### Workflow record: volume per atom of In8Sb3As2P3 (Pm) controlled by biaxial strain in the (100) plane

At which biaxial strain in the (100) plane would the volume per atom of In8Sb3As2P3 (Pm) come to 28.3 Å³, within 0.1 Å³? This was determined by PBEsol calculations in VASP. The workflow allowed runs at -3, -1.5, 0, +1.5 and +3 % and at no other settings.

A first calculation was made at 0 %. The result was 29.4 Å³. The run left the value too high. As stretching a crystal usually gives it more volume, the setting was moved to −1.5 %, and the result was 28.8 Å³.

A straight line through the last two runs reached the target at about −2.8 %. The nearest setting available was −3 %, which gave 28.2 Å³. The result lay close enough to the target of 28.3 Å³, so the search stopped here.